### Hg7Te5SeS (Cm): finding the biaxial strain in the (001) plane that gives the wanted mean nearest-neighbour distance

This page records a search for the biaxial strain in the (001) plane that brings the mean nearest-neighbour distance of Hg7Te5SeS (Cm) to 2.7023 Å (tolerance 0.0010 Å), using PET-OMAD-S in UPET. The only settings available for runs are -0.75, 0, +0.75 and +1.5 %.

Starting at -0.75 %, I get 2.6957 Å. The result so far is too low. Since stretching a crystal usually moves its atoms apart, I moved to 0 %, which gives 2.7025 Å. That is close enough to 2.7023 Å, so I ended the search here.